Search among 12 crystals that contain silicon for a maximum zone-centre phonon frequency without LO shift of 1090.81 cm⁻¹, tolerance 20.00 cm⁻¹. Method: GFN1-xTB in tblite 0.8.0, one candidate per run.

Earlier calculations give the mean nearest-neighbour distance of each candidate:

```json
[
  {"candidate": "ZrSi5N8", "structure": "R-3m", "mean nearest-neighbour distance (Å)": 1.862},
  {"candidate": "Si5Ge6Sn", "structure": "Pm", "mean nearest-neighbour distance (Å)": 2.463},
  {"candidate": "Si5SnN8", "structure": "I-4", "mean nearest-neighbour distance (Å)": 1.773},
  {"candidate": "Si7Ge", "structure": "Cmm2", "mean nearest-neighbour distance (Å)": 2.416},
  {"candidate": "Si3Ge3SnC", "structure": "R3m", "mean nearest-neighbour distance (Å)": 2.207},
  {"candidate": "Si5SnC6", "structure": "Pm", "mean nearest-neighbour distance (Å)": 1.925},
  {"candidate": "Si2PbN4", "structure": "P2_1/m", "mean nearest-neighbour distance (Å)": 1.795},
  {"candidate": "Si4Ge5Sn", "structure": "Imm2", "mean nearest-neighbour distance (Å)": 2.463},
  {"candidate": "TaSi3Ge4", "structure": "Amm2", "mean nearest-neighbour distance (Å)": 2.437},
  {"candidate": "Si5Sn", "structure": "Amm2", "mean nearest-neighbour distance (Å)": 2.426},
  {"candidate": "Si2CN4", "structure": "P2_1/m", "mean nearest-neighbour distance (Å)": 1.591},
  {"candidate": "NbSi4C5", "structure": "P3m1", "mean nearest-neighbour distance (Å)": 1.939}
]
```

In earlier results for crystals that contain silicon, mean nearest-neighbour distance and maximum zone-centre phonon frequency without LO shift mostly move in opposite directions. A larger mean nearest-neighbour distance points to a lower maximum zone-centre phonon frequency without LO shift. The next candidate is picked on that basis.

Run 1 is Si4Ge5Sn. The maximum zone-centre phonon frequency without LO shift comes out at 348.17 cm⁻¹.

Too low. Next is a crystal with a smaller mean nearest-neighbour distance: Si2CN4, at 1.591 Å. It gives 1098.70 cm⁻¹.

The target was 1090.81 cm⁻¹. This crystal meets it, so the search stops.